Selection by mean nearest-neighbour distance within crystals of four elements

The task is to identify, among 9 crystals of four elements, one with a mean nearest-neighbour distance of 3.0142 Å within 0.0300 Å. Calculations with LDA in SIESTA 5.4.2 are carried out for one candidate at a time. The search can draw on the mean atomic mass, which is known for each candidate and listed below.

| candidate | structure | mean atomic mass (u) |
|---|---|---|
| Al8Sb3As3P2 | P3m1 | 54 |
| CoPdTe2Se2 | P2/m | 96 |
| TiTaNbN3 | Imm2 | 61 |
| SnPbTeSe | P4/nmm | 133 |
| GaIn2Sb2As | P3m1 | 103 |
| Sc2PbB2O7 | R32 | 36 |
| Ga4AsPN2 | P3m1 | 52 |
| TaNb3As2N2 | Pmm2 | 80 |
| V2MoSnO8 | Immm | 37 |

Among crystals of four elements, earlier results indicate that a higher mean atomic mass mostly goes with a larger mean nearest-neighbour distance. The selection of candidates is guided accordingly. The first candidate is Sc2PbB2O7, whose mean nearest-neighbour distance comes out as 1.5950 Å. The last result is too low, so a crystal with a higher mean atomic mass was taken next: SnPbTeSe, with a mean atomic mass of 133 u. It gave 3.0088 Å. This identifies the crystal sought, and no further candidates need to be examined.